## Screening crystals that contain molybdenum for a target density

To find which of 13 crystals that contain molybdenum had a density of 6.6 g/cm³ (tolerance 0.3 g/cm³), I calculated the density candidate by candidate using SevenNet with SevenNet-l3i5. The table below gives the known mean atomic mass of each candidate.

<table>
<tr><th>candidate</th><th>mean atomic mass (u)</th></tr>
<tr><td>WMoSi3Ge (P4mm)</td><td>73</td></tr>
<tr><td>NbV2MoS8 (Pmmm)</td><td>46</td></tr>
<tr><td>Mo2C (Pbcn)</td><td>68</td></tr>
<tr><td>Al5CuWMo (P4/mmm)</td><td>60</td></tr>
<tr><td>TaVMoC3 (P3m1)</td><td>61</td></tr>
<tr><td>Fe2Mo (P6_3/mmc)</td><td>69</td></tr>
<tr><td>NbW2Mo2 (Cm)</td><td>130</td></tr>
<tr><td>Zr3CrMo2N6 (P3m1)</td><td>50</td></tr>
<tr><td>AlMoB (Cmcm)</td><td>45</td></tr>
<tr><td>Co2NiMoSi8 (R3m)</td><td>41</td></tr>
<tr><td>CrMo3N4 (P-6m2)</td><td>49</td></tr>
<tr><td>PtMoSe4 (Cmmm)</td><td>101</td></tr>
<tr><td>PtMo (P-3m1)</td><td>146</td></tr>
</table>

Earlier results for crystals that contain molybdenum showed that those with a higher mean atomic mass mostly had a higher density, so I used that to guide the choice. My first pick was CrMo3N4, with a result of 8.4 g/cm³. The result was above the target, so the next candidate needed a lower mean atomic mass. I chose Co2NiMoSi8 (41 u), which gave 5.1 g/cm³. From a linear estimate based on the last two results, the target corresponded to a mean atomic mass of roughly 45 u. The closest remaining candidate was AlMoB, at 45 u, which gave 6.3 g/cm³. Since that was close enough to 6.6 g/cm³, this crystal was the one sought.